## CdTe (zinc blende): reaching a target volume per atom by varying the pressure

For CdTe (zinc blende), the pressure is changed until the volume per atom comes to 32.826 Å³, within 0.100 Å³. Method: r2SCAN. Program: GPAW 26.7.0. Runs are available only at 0, 1.5, 3 and 4.5 GPa.

At 0 GPa, the first run gives 34.949 Å³. The value so far is too high. Since pressure lowers the volume per atom, the next setting is 3 GPa. It gives 32.811 Å³. That is close enough to 32.826 Å³. Search done after two runs. By interpolation between runs, the setting for exactly 32.826 Å³ is about 2.98 GPa.